The goal is a density of 15.321 g/cm³ for Ta2W2CN3 (Imm2), with a tolerance of 0.020 g/cm³, and the setting we vary is the strain along [100] under uniaxial stress. Each run is a PBEsol calculation in SIESTA. The set of possible runs is limited to -1.2, 0, +1.2 and +2.4 %.

Our first setting is 0 %, and it gives 15.549 g/cm³.
The current value is too high. It is known that stretching a crystal usually lowers its density. Following that, the next setting is +1.2 %, with a result of 15.439 g/cm³.
If we draw a straight line through the last two runs, it reaches the target at about +2.5 %. The nearest setting we can use is +2.4 %, and that gives 15.331 g/cm³.
That meets the target: at +2.4 % we get 15.331 g/cm³, after three runs in total.

To keep track, the table below lists every run so far in the order it was carried out.

```
strain (%)  density (g/cm³)
0                    15.549
1.2                  15.439
2.4                  15.331
```